The question is which biaxial strain in the (001) plane brings the Poisson's ratio of PbTiO3 (P4mm) to 0.2621, within 0.0008. It is answered with PBEsol in Quantum ESPRESSO 7.5. The data set covers -3, -2, -1 and 0 % and no other settings.

At 0 %, the first run gives 0.2588. The first result, from an end setting, was too low. Settings on one side are all that is left. We try -2 % next. The result is 0.2667. By a straight line through the last two points, the target lies at about -0.8 %. Nearest setting: -1 %. Result: 0.2626. The target is met within the tolerance. The search ends after three runs.